At which strain along [001] under uniaxial stress does the volume per atom of Zr2GeO6 (C2) come to 21.53 Å³, within 0.02 Å³? We answer this with calculations using PBE in GPAW 26.7.0. We restrict the calculations to the settings 0, +0.5, +1 and +1.5 %, since the setup admits no others.

At 0 %, the first calculation yields 21.42 Å³. The current value is too low. Since stretching a crystal usually gives it more volume, the search moves to +1 %, which gives 21.63 Å³.

The last two runs define a line that meets the target at roughly +0.52 %. We take the nearest setting, +0.5 %, and get 21.52 Å³. This lies within the tolerance, and the search ends after three runs.